## Finding a crystal with a chosen band gap among crystals that contain nitrogen

This search looks among 15 crystals that contain nitrogen for one whose band gap is 3.289 eV within 0.100 eV, calculating candidates one by one with vdW-DF-C09 in SIESTA. The crystal structures used here had been relaxed beforehand with a different method, PBEsol.

Each candidate's mean atomic mass, already known, appears in the table below.

```
candidate  structure  mean atomic mass (u)
ZrTaRuN3         P-6                  69.2
Sc2AgSiN4      P-6m2                  35.2
ScAlB2N4         R3m                  18.7
TaZn2N3         C2/m                  59.0
YSc4AlN6        P4mm                  31.6
ScAlN2          P3m1                  25.0
GaAlN2         P-4m2                  31.2
YAl7N8        P4/mmm                  24.4
Y2Sc3N5       I4/mmm                  38.3
ZrHfN2         P-6m2                  74.4
Zr4HfN5         I4/m                  61.3
Sr2TaGaN4       P4mm                  60.2
Si2GeN4       P2_1/m                  26.4
TaWMo2N4        P3m1                  76.6
HfSi5N8          I-4                  30.8
```

Previous results for crystals that contain nitrogen suggest that their band gap mostly falls as the mean atomic mass rises, being smaller where the mean atomic mass is higher. This relation guided which candidates were tried.

1. The first calculation, for TaWMo2N4, yields 0.000 eV.
2. The result is below the target, so GaAlN2, with a lower mean atomic mass of 31.2 u, is calculated next and gives 2.950 eV.
3. From the last two results, a linear estimate suggests a mean atomic mass of about 26.0 u. Among the remaining crystals, Si2GeN4 (26.4 u) lies nearest and gives 3.634 eV.
4. The straight line through the last two points reaches the target at a mean atomic mass near 28.8 u, and HfSi5N8, whose mean atomic mass of 30.8 u is closest among those left, yields 3.347 eV.

The search thus ends with this crystal as the one that was sought.